## On the in-plane Young's modulus of single layers and the search for a target value

Among 11 single layers, we seek one with an in-plane Young's modulus of 50 N/m within 2 N/m. The in-plane Young's modulus is calculated for one candidate at a time with SevenNet-l3i5 in SevenNet 0.13.0. The mean nearest-neighbour distance of each candidate, known from earlier calculations, is listed below.

```
candidate	mean nearest-neighbour distance (Å)
Sb	2.871
SnIBr	3.089
ZrSe2	2.716
SnSe	2.722
Ti3SnS8	2.458
Zr3SnS8	2.585
SnS2	2.595
HfO2	2.111
GaInO2	2.061
HfS2	2.552
HfSe2	2.688
```

Within single layers, a larger mean nearest-neighbour distance has mostly been found together with a lower in-plane Young's modulus in previous results, and this observation informs which candidate is examined next.

The initial candidate, SnS2, returns an in-plane Young's modulus of 55 N/m.

The result being too high, the search proceeds to HfSe2, whose mean nearest-neighbour distance of 2.688 Å is larger. It returns 53 N/m.

A straight line through the last two results places the target at a mean nearest-neighbour distance of about 2.828 Å. Among the remaining candidates, Sb (2.871 Å) comes closest and gives 21 N/m.

A linear estimate places the target at a mean nearest-neighbour distance of about 2.705 Å. Among the candidates still available, ZrSe2 (2.716 Å) lies nearest and returns 50 N/m.

Accordingly, this is the crystal in question, and the search ends here.